Our target is a formation energy of -1.301 eV/atom, with a tolerance of 0.070 eV/atom. The candidates are 11 crystals of space group Cm that contain nitrogen. We compute their formation energies one by one with r2SCAN in the unnamed code.

Earlier calculations give the volume per atom of each candidate. The table below lists these values.

```
candidate    volume per atom (Å³)
AlIn7N8                    14.850
Ta3CN2                     10.978
Zr2HfTiN4                  11.368
Al2GaN3                    10.727
NbVN2                       9.747
ZrHfTi3MoN6                10.427
Ga3AlN4                    11.131
ScAlN2                      9.902
Ga6Sb5N                    25.411
Ag3Te2C3SN3                27.020
Al2Ga3InN6                 11.692
```

We can use a trend found in earlier results for crystals of space group Cm that contain nitrogen. In these crystals, the formation energy is mostly higher where the volume per atom is larger. That guides our choice.

The first candidate is Ta3CN2. Its formation energy comes out as -1.014 eV/atom. That value is too high. A smaller volume per atom should help, so we try NbVN2 (9.747 Å³). The result is -1.285 eV/atom. The tolerance is met. We have found the crystal after two runs.